The task here is to find the pressure that brings the lattice parameter c of Sr2TiSnO6 (P4/mmm) to 7.91 Å, with a tolerance of 0.01 Å. The answer comes from calculations with PBEsol using VASP. Calculations are available only at the following settings: 0, 2, 4 and 8 GPa.

Our starting point is 0 GPa, which gives 7.94 Å. The value so far is too high. Since pressure usually shortens the lattice parameters, the next setting should lie on the side this indicates, so we try 4 GPa. It gives 7.89 Å. Taking the last two runs and joining them with a straight line, we expect the target at roughly 2.4 GPa. The closest available setting, 2 GPa, gives 7.91 Å. This lies close enough to the target, and we stop here.